Among 15 aluminium-doped crystals that contain oxygen, one with a substitution energy of 2.65 eV is sought, within 0.20 eV. The candidates are calculated one by one with r2SCAN in VASP.

The following values of the change in volume per atom were calculated earlier. There is one per candidate.

<table>
<tr><th>candidate</th><th>crystal structure</th><th>defect</th><th>change in volume (%)</th></tr>
<tr><td>MgZn2O3</td><td>R3</td><td>Al-doped, cell of 24 atoms</td><td>0.1</td></tr>
<tr><td>BaSi6N8O</td><td>Imm2</td><td>Al-doped, cell of 32 atoms</td><td>1.6</td></tr>
<tr><td>YAuO2</td><td>P6_3/mmc</td><td>Al-doped, cell of 32 atoms</td><td>-4.5</td></tr>
<tr><td>ZrHfGe2O8</td><td>I-4</td><td>Al-doped, cell of 24 atoms</td><td>-0.2</td></tr>
<tr><td>ZnGeO3</td><td>R3c</td><td>Al-doped, cell of 40 atoms</td><td>1.3</td></tr>
<tr><td>Si3GeO8</td><td>C2</td><td>Al-doped, cell of 24 atoms</td><td>3.8</td></tr>
<tr><td>MgScGaO4</td><td>R3m</td><td>Al-doped, cell of 28 atoms</td><td>0.2</td></tr>
<tr><td>Ga4GeO8</td><td>C2/m</td><td>Al-doped, cell of 26 atoms</td><td>-1.5</td></tr>
<tr><td>CdO</td><td>rock salt</td><td>Al-doped, cell of 32 atoms</td><td>-1.7</td></tr>
<tr><td>Mg3CdO4</td><td>P-4m2</td><td>Al-doped, cell of 32 atoms</td><td>-0.4</td></tr>
<tr><td>Mg2Zn3O5</td><td>Imm2</td><td>Al-doped, cell of 30 atoms</td><td>0.1</td></tr>
<tr><td>WSnO4</td><td>P2_13</td><td>Al-doped, cell of 24 atoms</td><td>-1.1</td></tr>
<tr><td>IrRuO4</td><td>P-42_1m</td><td>Al-doped, cell of 24 atoms</td><td>-1.7</td></tr>
<tr><td>PbO2</td><td>P4_2/mnm</td><td>Al-doped, cell of 24 atoms</td><td>-4.6</td></tr>
<tr><td>Cr2CdO4</td><td>spinel</td><td>Al-doped, cell of 28 atoms</td><td>-2.7</td></tr>
</table>

For aluminium-doped crystals that contain oxygen, earlier data link change in volume per atom and substitution energy. A larger change in volume per atom mostly comes with a higher substitution energy. The search follows this link.

The search starts with Al-doped Ga4GeO8. The result is -3.13 eV.

The value falls short of the target. The search moves to a larger change in volume per atom. Al-doped BaSi6N8O has 1.6 % and gives 1.59 eV.

The last result is too low. A larger change in volume per atom should help, so Al-doped Si3GeO8 (3.8 %) is calculated. It gives 2.68 eV.

The search is complete after three runs. This crystal meets the target.